Our aim is a band gap of 1.23 eV for ZrS2 (P2_1/c), within 0.01 eV. The setting to vary is the thickness of a film with (001) faces, and each run is an r2SCAN calculation in the unnamed code. The geometries used here come from an earlier relaxation with PBEsol. Runs can be done at 6.2, 9.3, 12.4 and 15.6 Å, but not at any setting in between or beyond.

The search begins at 12.4 Å, with a result of 1.31 eV. We are above the target, and with only one run we cannot say which way to go. Trying 6.2 Å gives 1.50 eV. Going this way did not help, so we try the other side at 15.6 Å and get 1.23 eV. That meets the target of 1.23 eV. The search is complete after three runs.